**Finding the biaxial strain in the (11-20) plane that gives Nb2AlC (P6_3/mmc) a chosen volume per atom**

This example asks at which biaxial strain in the (11-20) plane the volume per atom of Nb2AlC (P6_3/mmc) equals 14.48 Å³, to within 0.04 Å³. We answer it by calculations in VASP with PBEsol. Calculations are available only at the following settings: -2, -1, 0, +1 and +2 %.

The search begins at 0 %, where the result is 14.31 Å³. The value so far is too low. Since stretching a crystal usually gives it more volume, the next setting should lie on the side this indicates, so we try +2 %. It gives 14.70 Å³.

If we draw a straight line through the last two results, it meets the target near +0.9 %. We run at +1 %, the closest setting available, and obtain 14.50 Å³. That is close enough to 14.48 Å³, and the search stops after three runs.